# Thickness of a film with (001) faces as a handle on the ionisation energy of AlN (rock salt)

Here's the question: at which thickness of a film with (001) faces does the ionisation energy of AlN (rock salt) reach 5.70 eV, to within 0.01 eV? We answer it with HSE06@PBE calculations in GPAW 26.7.0. Just so it's clear where the structures come from, they had been relaxed with r2SCAN beforehand, not with the method used for these values. Here the choice is fixed in advance: a run is possible at 6.1, 10.1, 14.2 and 18.2 Å and at no other setting.

First we try 18.2 Å, which gives 5.54 eV. Because the first run used an extreme setting and undershot, every remaining candidate lies on the same side. Next up is 10.1 Å, and it comes out at 5.61 eV. We moved toward the target but fell short. Continuing in the same direction to 6.1 Å gives 5.70 eV. Close enough to 5.70 eV, and the search ends after three runs.